# Locating a prescribed density within a set of crystals that contain tungsten

We seek a crystal with a density of 8.4 g/cm³, within 0.1 g/cm³, among 11 crystals that contain tungsten. Each candidate is calculated in turn with MACE-MPA-0+D3(BJ), using MACE 0.3.16. The mean atomic mass of each candidate needs no new calculation. It is given in the table below.

```
candidate,structure,mean atomic mass (u)
W3MoSe4S4,Pm,91
WMo3S8,Imm2,61
KNbWO6,Imma,46
WSiGe2O8,P3m1,40
Cu2WSe2S2,Fmm2,76
WMo3Te2Se3S3,Pm,88
WMo3TeS7,P3m1,69
W2TeS3,Imm2,99
ZrHfW2N4O4,Cm,63
WMoTe4,Cm,132
WMoTeS3,Pmn2_1,84
```

Among crystals that contain tungsten, the mean atomic mass and the density mostly rise together, according to earlier results. The search uses this relation.

1. The calculation begins with WMo3S8 and yields 5.6 g/cm³.
2. The target lies above this value. The next crystal should have a higher mean atomic mass, and W2TeS3, at 99 u, is chosen. Its result is 8.4 g/cm³.

It meets the target of 8.4 g/cm³ within the tolerance. The search ends after two runs.